Which of 8 crystals of three elements reaches an electronic permittivity of 5.9, within 0.1? We answer by computing candidates in turn with PBEsol in VASP. Structural relaxation preceded these calculations and used PBE. The table gives the band gap of the candidates, taken from earlier calculations.

```
candidate,structure,band gap (eV)
Na3TaSe4,I-43m,1.588
Cs2ZrCl6,Fm-3m,3.651
ScInN2,R-3m,1.800
SrCa2F6,I4/mmm,6.715
Rb2ZrCl6,Fm-3m,3.577
ZrGeO4,Pc,3.366
SrPbCl4,R-3m,4.006
Tl3I2Br,P-6m2,1.891
```

Earlier results for crystals of three elements show that a larger band gap mostly goes with a lower electronic permittivity. This trend guides the choice of candidates.

We start with ScInN2, which gives 9.4. This exceeds the target. The next candidate has a larger band gap. We choose Cs2ZrCl6, with 3.651 eV, which yields 2.8. A linear estimate from the last two results suggests a band gap near 2.782 eV. The closest remaining candidate is ZrGeO4, with 3.366 eV. Its result is 5.0. The value lies below the target, so we move to a smaller band gap. Tl3I2Br has 1.891 eV and gives 5.2. The search ends without a match. The results so far and the search rule place the wanted crystal at a band gap between 1.800 eV and 1.891 eV. No untried candidate has a band gap in that range. The closest result was that of Tl3I2Br, at 5.2.